## The minimum direct gap of MgF2 (rutile) as a function of biaxial strain in the (001) plane

The aim is to find the biaxial strain in the (001) plane at which the minimum direct gap of MgF2 (rutile) reaches 6.877 eV, within 0.010 eV. This is determined by a series of PBEsol calculations in Quantum ESPRESSO 7.5. The crystal structures used in these calculations had previously been relaxed with PBE. Within this study, a crystal can be evaluated at -2, -1, 0, +1 and +2 % only.

The first run, at 0 %, gives 6.733 eV. As the result falls short of the target and its dependence on the setting is not yet known, a second point is taken at +2 %, which gives 6.592 eV. The last two results, joined by a straight line, point to about -2.0 %. Calculation at the nearest available setting, -2 %, returns 6.870 eV. This is within the tolerance around the target, and no further runs are needed. The search required three runs in total.